To find the share of Y replaced by Sc for which the maximum zone-centre vibration frequency of YB2 (P6/mmm) is 699.9 cm⁻¹ (within 9.0 cm⁻¹), I ran a series of PBEsol calculations in VASP. Only 0, 25, 50 and 75 % can be used as settings.

The first run, at 0 %, gives 675.5 cm⁻¹.

The value from the first run, taken at an end of the range, was too low. The settings left to try all lie on the same side of it. Of these, 25 % is next, with a result of 721.0 cm⁻¹. The neighbouring settings 0 % and 25 % give results on either side of the target of 699.9 cm⁻¹, and no setting between them is available. Neither result lies within the tolerance. The closest is 25 %, with 721.0 cm⁻¹, and a straight line through both results meets the target near 13 %.